## Which of the crystals of space group P2_1/m that contain silicon has the wanted density of states near the Fermi level?

We have 12 crystals of space group P2_1/m that contain silicon and want one with a density of states near the Fermi level of 0.139 states/eV per atom, within 0.009 states/eV per atom. The density of states near the Fermi level is calculated for one candidate at a time, with PBE using VASP.

The table below gives the known mean atomic mass of each candidate.

| candidate | mean atomic mass (u) |
|---|---|
| HfTiSi2 | 70.6 |
| Pt2SiGe | 122.7 |
| PdPtSi2 | 89.4 |
| PdIrSi2 | 88.7 |
| TiPtSi2 | 74.8 |
| PtIrSi2 | 110.9 |
| CoPdSi2 | 55.4 |
| PtIrSiGe | 122.0 |
| Co2SiGe | 54.6 |
| CoPtSi2 | 77.5 |
| ZrTiSi2 | 48.8 |
| Zr2SiGe | 70.8 |

In earlier results for crystals of space group P2_1/m that contain silicon, the mean atomic mass and the density of states near the Fermi level have mostly moved in opposite directions, so that a higher mean atomic mass usually means a lower density of states near the Fermi level. We follow this pattern when choosing the next candidate.

We begin with PdPtSi2. Its density of states near the Fermi level comes out as 0.251 states/eV per atom.

This is too high, so a crystal with a higher mean atomic mass comes next: PtIrSi2, with 110.9 u. It gives 0.136 states/eV per atom.

Since the result lies within the tolerance of the target, this is the crystal we were searching for.